Which of the crystals that contain titanium meets a target maximum zone-centre phonon frequency without LO shift

The task is to find which of 10 crystals that contain titanium has a maximum zone-centre phonon frequency without LO shift of 745 cm⁻¹, to within 20 cm⁻¹. Calculations with MACE-MPA-0 in MACE give the maximum zone-centre phonon frequency without LO shift of one candidate at a time. Earlier calculations supply the mean nearest-neighbour distance for all candidates, and the table below lists them.

```json
[
  {"candidate": "HfTiO4", "structure": "Cmmm", "mean nearest-neighbour distance (Å)": 2.0031},
  {"candidate": "ZrTi2NbSi4", "structure": "Pm", "mean nearest-neighbour distance (Å)": 2.5092},
  {"candidate": "Ti3AlN4", "structure": "R-3m", "mean nearest-neighbour distance (Å)": 2.0742},
  {"candidate": "K2CaTiO4", "structure": "Pmm2", "mean nearest-neighbour distance (Å)": 2.2269},
  {"candidate": "YScTi2O6", "structure": "P-3m1", "mean nearest-neighbour distance (Å)": 2.0394},
  {"candidate": "TiWTe8", "structure": "P422", "mean nearest-neighbour distance (Å)": 2.8388},
  {"candidate": "TiZn2SiO6", "structure": "R3", "mean nearest-neighbour distance (Å)": 1.8679},
  {"candidate": "TiCo3Ru3Mo", "structure": "P-4m2", "mean nearest-neighbour distance (Å)": 2.6153},
  {"candidate": "Ba3HfTi2O9", "structure": "Cm", "mean nearest-neighbour distance (Å)": 2.1250},
  {"candidate": "HfTiTe4", "structure": "P-4m2", "mean nearest-neighbour distance (Å)": 2.8750}
]
```

For crystals that contain titanium, earlier results link a larger mean nearest-neighbour distance to a lower maximum zone-centre phonon frequency without LO shift in most cases, and the search relies on this link.

For the first candidate, YScTi2O6, the calculation gives 573 cm⁻¹.

That is too low, so the next candidate has a smaller mean nearest-neighbour distance: TiZn2SiO6, at 1.8679 Å. It gives 770 cm⁻¹.

A straight line through the last two results puts the target at a mean nearest-neighbour distance of about 1.8897 Å. Of the candidates left, HfTiO4 comes nearest with 2.0031 Å, and it gives 758 cm⁻¹.

The search therefore ends with this crystal, after three runs.